At which biaxial strain in the (001) plane does Fe4Ni3 (Immm) have a density of 8.426 g/cm³? Tolerance 0.020 g/cm³. Runs use SevenNet-l3i5 in SevenNet. We can compute at -3.6, -2.4, -1.2 and 0 % and at no other settings.

First calculation at 0 % gives 8.366 g/cm³. So far the value is too low. We know that stretching a crystal usually lowers its density. That points to -1.2 %, which gives 8.470 g/cm³. There is no setting that works. -1.2 % gives a result on one side of 8.426 g/cm³, 0 % on the other. Both are outside the tolerance. We keep -1.2 %, with 8.470 g/cm³, as the closest. Between the two, a straight line reaches the target at about -0.7 %.